Search for the biaxial strain in the (001) plane that brings the minimum direct gap of ZnO2 (Pa-3) to 2.927 eV, within 0.007 eV. The values are calculated with SCAN in GPAW. Before these calculations, the structures were relaxed with r2SCAN. Runs can be made only at -4.5, -3, -1.5 and 0 %. Settings in between cannot be run.

The search begins at 0 %, with a result of 3.009 eV. A value that is too high at an end setting leaves one direction open. The search takes that direction. −1.5 % gives 2.975 eV. A straight line through the last two runs reaches the target at about −3.6 %. The nearest available setting is −3 %. It gives 2.930 eV. That meets the tolerance, and the search stops after three runs.